Determination of the share of Ni replaced by Pt that yields a prescribed lattice parameter c in NiSiGe (P4/mmm)

At which share of Ni replaced by Pt does the lattice parameter c of NiSiGe (P4/mmm) come to 11.6506 Å, within 0.0040 Å? This is determined below with r2SCAN in the unnamed code. The settings considered here are restricted to 0, 25, 62.5, 75 and 100 %.

An initial run is made at 75 % and results in 11.6618 Å. As the value lies above the target and one run alone does not indicate the trend, 100 % is tried next, giving 11.7022 Å. From a straight line through the two most recent results, the target is expected at about 68 %. The run is made at 62.5 %, the nearest available setting, and gives 11.6510 Å. This meets the target: at 62.5 %, a value of 11.6510 Å is obtained, after three runs in total.

The following table gathers every run reported here, in order of execution.

```
share replaced (%)    c (Å)
75                  11.6618
100                 11.7022
62.5                11.6510
```